Finding a crystal with a chosen density among crystals that contain sulfur

Among 10 crystals that contain sulfur, we look for a density of 4.213 g/cm³. Anything within 0.100 g/cm³ will do. The density comes from LAK calculations in VASP, done for one candidate after another.

We already know the mean atomic mass for every candidate. Here it is:

```
candidate          mean atomic mass (u)
ZnS (zinc blende)                 48.72
NaNbS2 (P6_3/mmc)                 45.00
Pb2SO5 (C2/m)                     65.81
HfTiS4 (I-4m2)                    59.10
SrMgS2 (R-3m)                     44.01
PtS (rock salt)                  113.57
Ba4Se3S (Pm-3m)                  102.29
NaAgS (I4/mmm)                    54.31
Li3SbS4 (I-43m)                   33.85
BaS (rock salt)                   84.70
```

In earlier results for crystals that contain sulfur, mean atomic mass and density mostly rise together. So we pick candidates by their mean atomic mass. First up: SrMgS2. We get a density of 3.237 g/cm³. With the result below the target, the search moved to NaAgS, whose mean atomic mass is higher at 54.31 u, and obtained 3.200 g/cm³. The result for NaAgS moved away from the target. This goes against the rule of thumb. So the mean atomic mass is not all that counts. We carry on. Since the value is too low, a crystal with a higher mean atomic mass is chosen next. This is Pb2SO5, with 65.81 u, and it gives 6.875 g/cm³. Draw a straight line through the last two results. It puts the target at a mean atomic mass of about 57.48 u. Of the candidates left, HfTiS4 comes nearest, at 59.10 u. It gives 4.289 g/cm³. This crystal meets the target, 4.213 g/cm³, and we stop after four runs.